We seek the biaxial strain in the (001) plane for which the density of CoNiPd2Ge4 (Pm) equals 8.720 g/cm³ within 0.006 g/cm³. The calculations are done with MACE-MPA-0 using MACE. Only the settings -1.5, -1, -0.5 and 0 % were available for the runs.

The starting point is 0 %. It gives 8.641 g/cm³. The value obtained so far is too low. Since stretching a crystal usually lowers its density, the search moves to -0.5 %. This run gives 8.680 g/cm³.

Fitting a straight line to the last two runs points to about -1.01 %. We take -1 % as the nearest option. The result is 8.720 g/cm³. This value meets the target of 8.720 g/cm³ within the tolerance. The search is complete.